# Search over biaxial strain in the (0001) plane for a target density of Zn2PCl (P3m1)

At which biaxial strain in the (0001) plane does the density of Zn2PCl (P3m1) come to 4.055 g/cm³, within 0.010 g/cm³? Runs with LDA in VASP 6.6.1 were made to find out. The set of settings was fixed in advance at -3.6, -2.4, -1.2 and 0 %, so runs could be made at these values only.

The first run, at -1.2 %, gave 3.988 g/cm³.

Because stretching a crystal usually lowers its density and the value so far was too low, the setting -3.6 % was tried next. It gave 4.126 g/cm³.

A linear estimate from the last two runs put the target at about -2.4 %. The run was made at -2.4 %, the nearest available, and gave 4.056 g/cm³.

That met the target of 4.055 g/cm³ within the tolerance, so the search stopped.